### Finding a target volume per atom in crystals of space group Pnma that contain phosphorus

Which of 10 crystals of space group Pnma that contain phosphorus has a volume per atom of 19.66 Å³, within 0.50 Å³? We calculate the volume per atom one candidate at a time with PBE+U in VASP 6.6.1. We already have the mean atomic mass for each crystal, listed below.

```
candidate	mean atomic mass (u)
Gd3InP3	97.07
CoPO4	25.65
Ba2EuInP3	90.62
NaMnPO4	24.70
NaNiPO4	25.24
Gd3GaP3	90.63
EuCuP2	69.36
NiAgPO4	37.36
Eu2NiP3	75.92
LiMnPO4	22.41
```

Earlier results show a trend for crystals of space group Pnma that contain phosphorus. A higher mean atomic mass usually comes with a larger volume per atom. We choose candidates with this in mind.

The first candidate is Ba2EuInP3. Its volume per atom comes out as 30.69 Å³. Above target. NiAgPO4 has a lower mean atomic mass, 37.36 u, and gives 11.36 Å³. Too low. Next is Eu2NiP3, whose mean atomic mass is higher, at 75.92 u. The result is 21.35 Å³. Fitting a straight line to the last two results points to about 69.40 u in mean atomic mass. Among those left, EuCuP2 is nearest with 69.36 u. Its result is 19.34 Å³. This crystal is the one we were looking for.